**Setting the mean nearest-neighbour distance of Ba3Zr2SnO9 (Cmmm) by share of Ba replaced by Sr**

This memo tracks a search on Ba3Zr2SnO9 (Cmmm). The share of Ba replaced by Sr is varied until the mean nearest-neighbour distance is 2.230 Å within 0.002 Å. All runs use r2SCAN in VASP 6.6.1. We can run at 0, 33.3, 66.7 and 100 % and at no other setting.

The first run is at 0 %. It gives 2.253 Å. The first run used a setting at the end of the range. Its result was too high. Only settings on one side remain. The next run uses 66.7 %. It gives 2.230 Å. The result is close enough to 2.230 Å. The search ends here, after two runs.